We want to know the volume per atom at which Zr (Pm-3m) has a pressure of 10 GPa, to within 1 GPa. The runs below were done with revPBE in the unnamed plane-wave code. Calculations are available only at the following settings: 22.219, 24.239, 25.249, 26.259 and 27.269 Å³.

A first calculation at 25.249 Å³ yields 0 GPa.

Given that the value is too low and that a smaller volume means a higher pressure, the appropriate next setting is 24.239 Å³. It yields 3 GPa.

A straight line through the two latest points meets the target at roughly 21.9 Å³, so the next run is at the nearest available setting, 22.219 Å³. It yields 10 GPa.

With this result the target of 10 GPa is met, and the search ends.

The following table gathers the runs discussed above and keeps the order in which they were made.

```
volume per atom (Å³)  pressure (GPa)
25.249                             0
24.239                             3
22.219                            10
```